**Targeting a given volume per atom within crystals that contain palladium**

Calculations with PBE in VASP were performed for one candidate at a time, to identify which of 12 crystals that contain palladium has a volume per atom of 14.541 Å³ within 0.100 Å³. For all candidates, the mean atomic mass is already known and is given in the following table.

| candidate | mean atomic mass (u) |
|---|---|
| Ba2Pd4Sb3P (P4mm) | 109.7 |
| Co3Pd2 (R-3m) | 77.9 |
| PdPt2 (CdI2 type) | 165.5 |
| Cu2PdSn (F-43m) | 88.1 |
| Fe2NiPdB2 (Fmm2) | 49.7 |
| MnPd3Ge2 (Pnma) | 86.6 |
| MnFePd2 (Pmmm) | 80.9 |
| Fe2Cu19Pd7 (P4mm) | 73.7 |
| PdW3Si3Ge2 (Fmm2) | 98.6 |
| Ni2AuPd (Pmm2) | 105.2 |
| CrCuPdAs (I4_1/amd) | 74.2 |
| Fe2CoNiPd2 (Amm2) | 73.7 |

Earlier results for crystals that contain palladium show that those with a higher mean atomic mass mostly have a larger volume per atom. This trend guided the choice of candidates. The first candidate is PdW3Si3Ge2, with a volume per atom of 14.752 Å³. This is above the target, so a crystal with a lower mean atomic mass was chosen next: Cu2PdSn, whose mean atomic mass is 88.1 u. It gives 15.318 Å³. Cu2PdSn moved the result away from the target. The mean atomic mass thus does not fully govern the outcome, and the search was continued. To lower the result, a candidate with a lower mean atomic mass was selected: MnFePd2, with 80.9 u. It gives 14.471 Å³. With this result within the tolerance, the search is complete. It required three runs.